A crystal with the target formation energy among crystals that contain titanium

Among 9 crystals that contain titanium, I searched for one with a formation energy of -0.610 eV/atom, to within 0.080 eV/atom, calculating candidates one by one with PBE in VASP 6.6.1.

For reference, here is the mean nearest-neighbour distance of every candidate from earlier calculations.

```
candidate,structure,mean nearest-neighbour distance (Å)
Ti3TaSi3Ge,Pm,2.504
ZrHfTi2Si4Ge4,C2,2.647
TiIn,R-3m,3.009
SrTiO3,P6_3/mmc,2.101
Ti2Mo2CN3,P3m1,2.162
Ti3GaN4,Pm-3m,2.137
TiZnO3,R-3,1.916
TiTaWC3,I4mm,2.143
TiNiSi2,Pmn2_1,2.423
```

The choice is guided by earlier results for crystals that contain titanium, where a larger mean nearest-neighbour distance has mostly come with a higher formation energy.

Starting with TiZnO3, I obtain a formation energy of -2.394 eV/atom. The value falls short, so the next candidate is Ti3TaSi3Ge, with the larger mean nearest-neighbour distance of 2.504 Å. I get -0.620 eV/atom. The result for Ti3TaSi3Ge is -0.620 eV/atom, which meets the target. In total I made two runs.